Calculations with PBEsol in Quantum ESPRESSO are used to find the strain along [0001] under uniaxial stress at which GaAlP2 (P3m1) has a phonon-limited hole mobility at 300 K along the stress of 106.88 cm²/(V s), to within 2.00 cm²/(V s). Mobilities combine HSE06 bands (VASP) with GGA electron–phonon couplings (Quantum ESPRESSO). At settings other than -2, -1, 0, +1 and +2 %, no runs could be done.

The search begins at -2 %, and the result there is 172.05 cm²/(V s). With the first run at the limit of the range and its value too high, only the settings on the far side were left to try. 0 % came next and gave 115.40 cm²/(V s). The value approached the target but did not reach it, so +1 % is tried next and gives 112.67 cm²/(V s). A straight line through the last two runs reaches the target at about +3.1 %. The nearest available setting is +2 %, which gives 108.24 cm²/(V s). This meets the target within the tolerance, which ended the search.